To find the biaxial strain in the (11-20) plane at which SiO2 (P6_222) has a minimum direct gap of 5.562 eV (within 0.010 eV), I ran a series of LDA calculations in VASP 6.6.1. It should be said that the calculations are restricted to 0, +1, +2 and +3 %.

At 0 %, the calculation gives 5.631 eV. Since the starting point was an extreme setting and the result was too high, the search can only move in one direction. The next candidate is +1 %, and it yields 5.559 eV. That is close enough to the target of 5.562 eV, and the search concludes after two runs. For reference, interpolation between the calculated points puts the exact value of 5.562 eV at roughly +0.96 %.